# Finding a match for a specified density among crystals that contain copper

The goal was to identify which of 15 crystals that contain copper has a density of 3.2 g/cm³ to within 0.3 g/cm³. For this purpose, the density was calculated with PBE in VASP, one candidate after another. As a guide to the search, the table below lists the mean atomic mass of each candidate, which is already known.

| candidate | mean atomic mass (u) |
|---|---|
| TaCuSe3 (P4mm) | 96.28 |
| Cu5Mo (P-6m2) | 68.95 |
| Cu2PbS4 (P-42m) | 66.08 |
| CuI (zinc blende) | 95.22 |
| CuH3 (P1) | 16.64 |
| Al2Cu (P1) | 39.17 |
| CuPd2F (I4/mmm) | 73.85 |
| CuMo2 (P6/mmm) | 85.15 |
| Al2Cu (R3m) | 39.17 |
| Ca2Cu5 (F-43m) | 56.84 |
| CuO3 (Cu3Au type) | 27.89 |
| NiCu2 (P6_3/mmc) | 61.93 |
| CuRu (Fd-3m) | 82.31 |
| Cu5Rh8RuOs2 (P1) | 101.41 |
| GaCuSe2 (P-4m2) | 72.80 |

Among crystals that contain copper, earlier results indicate that a higher mean atomic mass is mostly accompanied by a higher density. This relation was used to select the next candidate.

The first candidate, Al2Cu (R3m), gives a density of 3.7 g/cm³. The value exceeds the target, and we therefore selected CuO3, whose mean atomic mass of 27.89 u is lower. Its calculation gives 5.3 g/cm³. The result for CuO3 did not follow the expected trend and moved away from the target, a reminder that the mean atomic mass is not all that matters. The search went on from there. As the value lies above the target, the search continued with CuH3, which has a lower mean atomic mass of 16.64 u and gives 3.3 g/cm³. CuH3 meets the target with 3.3 g/cm³, after three runs in total.